At which share of In replaced by Al does the mean nearest-neighbour distance of InAs (zinc blende) reach 2.53 Å? We allow a tolerance of 0.01 Å and find the answer with PBEsol calculations in Quantum ESPRESSO 7.5. To answer this, we work with a short list of settings: 0, 25, 50, 75 and 100 %. No other settings can be used for the runs.

We begin at 75 %. This first run gives 2.49 Å. This is too low. From one run alone we cannot tell which way to move, so a second run is made at 50 %. It gives 2.51 Å. A linear estimate from the last two runs puts the target at about 25 %. The nearest setting we can use is 25 %, which gives 2.54 Å. That result lies within the tolerance, and we can stop here. The search took three runs.